A target basal-plane phonon-limited resistivity at 300 K among crystals of two elements

Among 11 crystals of two elements, we look for a basal-plane phonon-limited resistivity at 300 K of 51.15 μΩ cm within 0.30 μΩ cm, computing each candidate with r2SCAN in the unnamed plane-wave code.

The following table gives the Drude plasma energy of the candidates, as obtained in earlier calculations.

| candidate | structure | Drude plasma energy (eV) |
|---|---|---|
| InAu5 | R32 | 7.65 |
| TaAl5 | R32 | 3.96 |
| AlAg5 | P-62m | 7.60 |
| Cu4Mo | I4/m | 3.06 |
| AuPt3 | I4/mmm | 5.96 |
| In3Ni2 | P-3m1 | 5.16 |
| AuSn | NiAs type | 7.49 |
| Ta3Mo2 | R-3m | 5.64 |
| In2Ir | P4/mmm | 5.16 |
| Cu3Pt | I4/mmm | 6.57 |
| VNi3 | I4/mmm | 3.91 |

Among crystals of two elements, a higher Drude plasma energy has mostly gone together with a lower basal-plane phonon-limited resistivity at 300 K in earlier results, and the search makes use of this. We begin with Cu3Pt and find 2.88 μΩ cm. To raise the result, we pick Cu4Mo, whose Drude plasma energy is lower at 3.06 eV. The calculation gives 51.26 μΩ cm. This crystal matches the target of 51.15 μΩ cm, and the search stops after two runs.